The aim here is to find the pressure at which the minimum direct gap of In2Ge2O7 (C2/m) equals 4.086 eV to within 0.020 eV. The calculations use HSE06@PBE as implemented in GPAW. The geometries had been optimized with r2SCAN prior to the calculations reported here. Calculations are available only at 0, 1.5, 3 and 6 GPa.

At 1.5 GPa, the starting point, the value is 3.865 eV. Since the result is too low and its dependence on the setting is not yet known, a second run follows at 0 GPa. It yields 3.779 eV. A straight line through the previous two results crosses the target at about 5.4 GPa. Taking the nearest available setting, 6 GPa, yields 4.088 eV. This meets the target 4.086 eV within the tolerance, and no further run is needed.